A crystal with a density of states near the Fermi level of 0.345 states/eV per atom (tolerance 0.030 states/eV per atom) is sought among 16 films that contain hafnium. Each candidate is calculated in turn, using PBE in Quantum ESPRESSO 7.5. The table below lists the mean nearest-neighbour distance for each candidate, as obtained in earlier calculations.

```
candidate        crystal structure                     film  mean nearest-neighbour distance (Å)
HfCoSi(110)           half-Heusler                    8.2 Å                                 2.38
HfTaSi(110)                   Fmmm                    8.9 Å                                 2.65
HfCo2WSi2(010)              Pmc2_1                   21.2 Å                                 2.40
HfTaC2(10-10)                 R-3m                    3.7 Å                                 2.13
Hf5CN4(110)                   I4/m                   20.4 Å                                 2.22
HfTi2N3(110)                I4/mmm                    6.5 Å                                 2.08
HfTiCN(110)                 P4/mmm                    6.8 Å                                 2.16
HfVSi4(010)                   Amm2                    5.4 Å                                 2.50
HfMo(010)                     Cmmm                    9.8 Å                                 2.76
Zr2Hf2N3(11-20)                R3m                    6.4 Å                                 2.12
ZrHf2Si3(001)                    –   8 Å, Zr at the surface                                 2.56
HfNbCN(110)                 P4/mmm                    9.0 Å                                 2.16
Sc2Hf3Cd3(0001)                  –  10 Å, Cd at the surface                                 3.00
HfTiC2(010)                   Pmmn                    4.5 Å                                 2.14
ZrHfSi2(010)                Pmc2_1                   15.9 Å                                 2.58
HfSi(010)                     Pnma                    7.6 Å                                 2.55
```

In earlier results for films that contain hafnium, the density of states near the Fermi level is mostly higher where the mean nearest-neighbour distance is larger. This was taken as a guide for the search among films that contain hafnium.

1. For HfNbCN(110), taken first, the density of states near the Fermi level is found to be 0.479 states/eV per atom.
2. Above target, hence a candidate with a smaller mean nearest-neighbour distance: HfTi2N3(110) (mean nearest-neighbour distance 2.08 Å) gives 0.373 states/eV per atom.

With this result the search ends, since this crystal is the one being looked for.